Determination of the share of Si replaced by Ge at which Si (diamond) attains a specified Young's modulus

At which share of Si replaced by Ge does the Young's modulus of Si (diamond) come to 141 GPa, to within 3 GPa? This is answered here by revPBE calculations using GPAW. No settings other than 0, 25, 50, 87.5 and 100 % are available for runs.

A first calculation is made at 100 %, with the result 96 GPa. The first run was made at an extreme of the available settings, and the value obtained was too low. Only the settings on one side therefore remain, and 87.5 % is taken next. It gives 103 GPa.

From a straight line through the two latest points, the target is expected at about 20 %. A run at 25 %, the nearest possible setting, gives 140 GPa. Agreement with the target within the tolerance is reached, and the search is closed, three runs having been made.